Task: tune the pressure until K5ICl4 (R-3m) has a volume per atom of 28.4 Å³, within 0.3 Å³. All runs are vdW-DF-cx in SIESTA. The available settings are limited to 0, 1, 2 and 4 GPa, and the answer must be sought among these.

The first run, at 0 GPa, gives 33.7 Å³. With the value too high and knowing that pressure lowers the volume per atom, we step over to 1 GPa. That run gives 31.9 Å³. From a straight line through the two latest results, the target should be near 2.9 GPa. At 2 GPa, the closest option, the result is 30.5 Å³. Drawing a straight line through the last two points puts the target near 3.5 GPa. So next is 4 GPa: 28.5 Å³. This falls within the tolerance of the target, and the search ends after four runs.